Which of the crystals of four elements has the wanted formation energy?

Using VASP with PBE, candidates from 14 crystals of four elements are calculated one by one until the formation energy matches -1.14 eV/atom within 0.10 eV/atom.

Before starting, look at the mean nearest-neighbour distance of the candidates, which earlier calculations provide:

```
candidate            mean nearest-neighbour distance (Å)
YAl2GaO6 (R3)                                       1.95
Mn6GaInC2 (P4/mmm)                                  2.09
KNaLi2Se2 (P4mm)                                    2.81
Zr3HfGe2C2 (Cmm2)                                   2.25
LiNb2HO6 (R3)                                       1.75
Zn2AgAuPd2 (P-6m2)                                  2.64
La2TiBiO6 (R3)                                      2.13
Li4In2CdPd (R3m)                                    2.77
TaSn2BiO6 (R-3)                                     2.13
La2AlGaO6 (C2/m)                                    2.03
ScAl3Ga2N6 (P3m1)                                   1.94
SrLi4S2Br2 (P4/mmm)                                 2.56
TaCoIrRu (Pmmm)                                     2.69
AuSn2SbTe5 (P3m1)                                   3.03
```

The choice is guided by earlier results for crystals of four elements, where a higher formation energy is mostly found together with a larger mean nearest-neighbour distance.

Starting with Zn2AgAuPd2, the result is -0.27 eV/atom. With the value above the target, Zr3HfGe2C2 is chosen for its smaller mean nearest-neighbour distance of 2.25 Å. It yields -0.14 eV/atom. Moving to Zr3HfGe2C2 took the value away from the target. Since mean nearest-neighbour distance does not tell the whole story, the search continues. Since the result is too high, we pick a crystal with a smaller mean nearest-neighbour distance, namely ScAl3Ga2N6 (1.94 Å), and get -1.09 eV/atom. That is within the tolerance, so this crystal is the answer, found after three runs.